A volume per atom of 13.624 Å³, within 0.020 Å³, is targeted for SiSnC2 (P-4m2) by varying the biaxial strain in the (001) plane. All runs were made in MACE with MACE-MPA-0. The available settings are limited to 0, +0.8, +1.6 and +2.4 %.

The first run, at 0 %, gives 13.289 Å³. The value so far is too low. Since stretching a crystal usually gives it more volume, the next run uses +0.8 %, which gives 13.407 Å³. A straight line through the last two runs reaches the target at about +2.27 %. The nearest available setting is +2.4 %, which gives 13.636 Å³. This falls within the tolerance, so the search is complete after three runs.